# Setting the volume per atom of Ti3Bi4O12 (I4/mmm) by varying the pressure

Using UPET with PET-MAD-S 1.6, runs at several settings were made to find the pressure at which the volume per atom of Ti3Bi4O12 (I4/mmm) is 12.19 Å³, within 0.04 Å³. Only the settings 0, 2.5, 5 and 7.5 GPa were available for the runs.

The first run, at 0 GPa, gives 12.49 Å³. Physics gives a clear hint here: pressure lowers the volume per atom. With the value too high, the next setting to try was 2.5 GPa, and it produced 12.27 Å³. Since the last change moved the value the right way but not far enough, I went further to 7.5 GPa, where the result is 11.89 Å³. Because the target falls between the values at 2.5 GPa and 7.5 GPa, I ran the next calculation at 5 GPa, in between, and obtained 12.08 Å³. Neither 2.5 GPa nor 5 GPa meets the tolerance, although the target of 12.19 Å³ lies between their results and the two settings are neighbours. The closest result is 12.27 Å³, from 2.5 GPa. Drawing a straight line between both results gives about 3.6 GPa for the target.